Selecting from crystals of space group Pm that contain silicon by density of states near the Fermi level

Among 12 crystals of space group Pm that contain silicon, we look for a density of states near the Fermi level of 0.313 states/eV per atom, to within 0.010 states/eV per atom, running PBEsol in FLEUR MaX-R8.1 for one candidate after another. Before the calculations, each structure was relaxed with r2SCAN.

Known values of mean atomic mass for the candidates are as follows.

\begin{tabular}{lr}
\hline
candidate & mean atomic mass (u) \\
\hline
CoNiSiGe & 54.6 \\
NiPt2IrSi4 & 94.2 \\
HfTiNb2Si4 & 65.6 \\
HfTaPd2Si4 & 85.6 \\
PdPt3Si2Ge2 & 111.6 \\
PdPt2RuSi4 & 88.7 \\
HfTi2IrSi4 & 72.3 \\
PdPtSiGe & 100.6 \\
Ni3PtSiGe3 & 77.1 \\
Pt2Ir2SiGe3 & 127.6 \\
PdPt3Si3Ge & 106.1 \\
Ni3PtSi2Ge2 & 71.6 \\
\hline
\end{tabular}

Earlier results for crystals of space group Pm that contain silicon show that those with a higher mean atomic mass mostly have a lower density of states near the Fermi level. This guides the choice.

A first calculation, for Ni3PtSiGe3, returns 0.334 states/eV per atom. Too high. Turning to a higher mean atomic mass, the next candidate is HfTaPd2Si4 (85.6 u), which gives 0.314 states/eV per atom. This crystal is the one sought, matching 0.313 states/eV per atom. The search ends after two runs.